## Biaxial strain in the (100) plane required for a target median optical transition energy in Ca2GeO4 (I4/mmm)

The biaxial strain in the (100) plane at which the median optical transition energy of Ca2GeO4 (I4/mmm) reaches 8.781 eV, within 0.020 eV, is sought by calculations with PBEsol in VASP 6.6.1. Only the settings -0.75, 0, +0.75 and +1.5 % are available for runs.

The first run, at 0 %, gives 8.896 eV. A second run at +0.75 % is needed, because the first value is too high and one run gives no direction. It yields 8.788 eV. With this, 8.781 eV is reached within the tolerance, and no further setting is tried.